Among 10 films with (10-10) faces, which reaches a surface energy of 0.99 J/m² to within 0.07 J/m²? SevenNet 0.13.0 calculations with SevenNet-l3i5, one candidate at a time, will tell. Previous calculations provide the mean nearest-neighbour distance for each candidate, shown in the table.

```
candidate,crystal structure,film,mean nearest-neighbour distance (Å)
CdS(10-10),wurtzite,14.3 Å,2.53
InAuO2(10-10),R-3m,3.8 Å,2.04
MgTe(10-10),NiAs type,10.9 Å,2.95
CoNiSi4(10-10),R-3m,5.4 Å,2.26
FeGe(10-10),P6/mmm,11.3 Å,2.43
NiCu(10-10),R-3m,5.7 Å,2.43
BaAu5(10-10),P6/mmm,16.0 Å,2.88
NbN(10-10),NiAs type,10.3 Å,2.20
TiTaB2(10-10),R-3m,5.6 Å,2.08
CrMo3N4(10-10),P-3m1,9.7 Å,2.09
```

Among films with (10-10) faces, a larger mean nearest-neighbour distance has mostly gone with a lower surface energy in earlier results, and the search uses this.

1. CrMo3N4(10-10) comes first and gives 1.84 J/m².
2. Above the target. Next is CdS(10-10), whose mean nearest-neighbour distance is larger at 2.53 Å, with a result of 0.31 J/m².
3. Linear estimate: mean nearest-neighbour distance ≈ 2.33 Å. Closest remaining candidate: CoNiSi4(10-10), at 2.26 Å. Result: 1.61 J/m².
4. Too high, so next comes a crystal with a larger mean nearest-neighbour distance: FeGe(10-10), at 2.43 Å. It gives 0.96 J/m².

The crystal fits the target 0.99 J/m². The search is finished.